The question is which of 12 crystals of space group P2_1/c has a mean nearest-neighbour distance of 1.4768 Å, within 0.0500 Å. The mean nearest-neighbour distance is calculated with PET-OMat-S+D3(BJ) in UPET 0.3.1, one candidate at a time.

The candidates are listed below together with their known mean atomic masses.

<table>
<tr><th>candidate</th><th>mean atomic mass (u)</th></tr>
<tr><td>NaCO2</td><td>17</td></tr>
<tr><td>H3CBr</td><td>19</td></tr>
<tr><td>H3CCl</td><td>10</td></tr>
<tr><td>Y2Si2O7</td><td>31</td></tr>
<tr><td>LiCO2</td><td>13</td></tr>
<tr><td>SiS2</td><td>31</td></tr>
<tr><td>CuAgF4</td><td>41</td></tr>
<tr><td>As2Se3</td><td>77</td></tr>
<tr><td>LaCuS2</td><td>67</td></tr>
<tr><td>SrSiN2</td><td>36</td></tr>
<tr><td>H3CF</td><td>7</td></tr>
<tr><td>H3C8NOF2</td><td>11</td></tr>
</table>

The choice was guided by earlier results for crystals of space group P2_1/c, in which a higher mean atomic mass usually accompanied a larger mean nearest-neighbour distance.

The search begins with As2Se3, which gives 2.4413 Å.

This is too high, so a crystal with a lower mean atomic mass is taken next: Y2Si2O7, with a mean atomic mass of 31 u. It gives 1.7492 Å.

According to a linear estimate, the target corresponds to a mean atomic mass of about 13 u. The candidate closest to this among those left is LiCO2 (13 u), with a result of 1.4506 Å.

This crystal is therefore the one that was sought, and the search ended there.